Among 11 crystals of three elements, we are looking for one with a density of 6.02 g/cm³, within 0.10 g/cm³. We compute the density for one crystal after another, using RPBE in VASP 6.6.1. For every candidate we already know the mean atomic mass, listed below.

| candidate | structure | mean atomic mass (u) |
|---|---|---|
| CdCu2O3 | P3m1 | 47.92 |
| GaInSe2 | P4/mmm | 85.62 |
| TiWO4 | Cmmm | 49.28 |
| MoSiC2 | R3m | 37.01 |
| Ti2PN | R-3m | 35.18 |
| ScGaN2 | R-3m | 35.67 |
| Ti2N2O | Cmc2_1 | 27.95 |
| Si3Sn2C3 | P3m1 | 44.71 |
| Sc2TeO2 | I4/mmm | 49.90 |
| CoRe2Si | F-43m | 114.86 |
| MgPbSe2 | P4/mmm | 97.36 |

Earlier results give a useful rule for crystals of three elements: where the mean atomic mass is higher, the density is mostly higher as well. We let this guide the choice. The first candidate is Si3Sn2C3, which gives 4.51 g/cm³. As the result falls short of the target, Sc2TeO2, with a higher mean atomic mass of 49.90 u, is calculated next and gives 4.87 g/cm³. This is below the target. The next crystal is GaInSe2, whose mean atomic mass of 85.62 u is higher. It gives 5.76 g/cm³. The linear estimate from the last two results is a mean atomic mass of about 96.06 u. We take MgPbSe2 (97.36 u), the closest one left, and get 6.01 g/cm³. That matches the target of 6.02 g/cm³, and we can stop after four runs.